For BN (Fmm2), we look for the biaxial strain in the (010) plane that brings the in-plane stress to -18.158 GPa, allowing a tolerance of 2.000 GPa. Each run is a calculation with rev-vdW-DF2 in VASP. We should keep in mind that runs can only be made at the following settings: -1.5, -0.75, +0.75 and +1.5 %.

We begin at +0.75 % and obtain 7.792 GPa. The value so far is too high. Since more stretching needs more tensile stress, the next setting should lie on the side this indicates, and so we take -1.5 %, which gives -17.423 GPa. The result is close enough to the target of -18.158 GPa, and no further runs are needed.